Which of 12 crystals of three elements has an elastic constant C44 of 120 GPa, within 5 GPa? The elastic constant C44 is calculated with PET-OMat-S in UPET 0.3.1, one candidate at a time.

Each candidate's volume per atom, known from earlier calculations, is given in the following table.

| candidate | structure | volume per atom (Å³) |
|---|---|---|
| Cr2CoPd | P4/mmm | 12.15 |
| InBN2 | I-42d | 9.81 |
| GaInPt | half-Heusler | 20.58 |
| Hf2Ti4C5 | R-3m | 12.66 |
| Ni9PtRu2 | P4/mmm | 11.78 |
| AlCuAg2 | I-4m2 | 15.54 |
| HfMo2Si2 | I4/mmm | 16.37 |
| Ti2Al3Co3 | R3m | 14.34 |
| Ge3SnTe4 | R-3m | 28.45 |
| Al4NiRu | R-3m | 16.08 |
| NiCuPt | P3m1 | 13.00 |
| Sc3GeSn | Pm-3m | 25.35 |

Among crystals of three elements, a larger volume per atom has mostly gone with a lower elastic constant C44 in earlier results. The search uses this as a guide.

First, Ge3SnTe4 is calculated, giving 43 GPa.

Too low. Next comes GaInPt, whose volume per atom is smaller at 20.58 Å³, and it gives 21 GPa.

GaInPt moved the result away from the target. Volume per atom is evidently not the only factor, and the search continues. Since the result is too low, InBN2 is chosen for its smaller volume per atom (9.81 Å³). It gives 161 GPa.

A straight line through the last two results puts the target at a volume per atom of about 12.96 Å³. Of those left, NiCuPt comes nearest (13.00 Å³), and it gives 61 GPa.

From a linear estimate through the last two results, the target lies near a volume per atom of 11.12 Å³. The closest remaining candidate is Ni9PtRu2, at 11.78 Å³, giving 122 GPa.

This matches the target of 120 GPa within the tolerance, and after five runs the crystal sought has been found.